Which biaxial strain in the (110) plane brings the volume per atom of SrCaCu2O4 (P4/mmm) to 12.37 Å³, give or take 0.03 Å³? The answer comes from PET-OMat-S calculations in UPET. At present, the runs are limited to -3, -2, -1 and 0 %.

At 0 %, the starting run gives 12.77 Å³. So far the result is too high, and stretching a crystal usually gives it more volume. This points to −2 % as the next setting. It gives 12.38 Å³. That result is close enough to 12.37 Å³, and the search stops after two runs.